Among 9 sheets that contain iodine, we search for one with an ionisation energy of 5.382 eV, within 0.020 eV, calculating each candidate in turn with PBE+D3(BJ) in VASP. From earlier calculations, the band gap of each candidate is known. The values are as follows.

| candidate | form | band gap (eV) |
|---|---|---|
| LiAuI4 | single layer | 0.845 |
| IO3 | single layer | 1.942 |
| LaIO | 2 layers | 3.284 |
| CdI2 | parallel, I over a deeper I | 2.341 |
| YIO | single layer | 3.525 |
| SbAsI6 | single layer | 2.048 |
| BiI3 | 4 layers | 2.393 |
| MnPbI2Cl2 | 2 layers | 1.843 |
| TeI | single layer | 0.824 |

Earlier data on sheets that contain iodine suggest that the band gap and the ionisation energy rise together: a larger band gap mostly comes with a higher ionisation energy. The choice of candidates follows this.

YIO goes first, with an ionisation energy of 6.237 eV.

That is too high, so we pick a crystal with a smaller band gap: BiI3, with 2.393 eV. It gives 6.343 eV.

The result for BiI3 moves away from the target, against the rule of thumb, so the band gap is not all that counts. The search continues. To bring the value down, we try LiAuI4, with a band gap of 0.845 eV, which is smaller. It returns 6.050 eV.

Too high. We turn to TeI, whose band gap is smaller at 0.824 eV, and obtain 5.387 eV.

This crystal fits the target, and the search finishes after four runs.